For ZnS (P6_3mc), the biaxial strain in the (11-20) plane giving a mean nearest-neighbour distance of 2.359 Å (within 0.001 Å) is determined by a series of MACE-MPA-0 runs in MACE. Calculations are available for -0.8, 0, +0.8 and +1.6 % only.

Starting at -0.8 %, a value of 2.349 Å is obtained.

The result is too low, and stretching a crystal usually moves its atoms apart. The next setting is therefore 0 %, for which 2.359 Å is obtained. The target of 2.359 Å is met within the tolerance, and the search is stopped.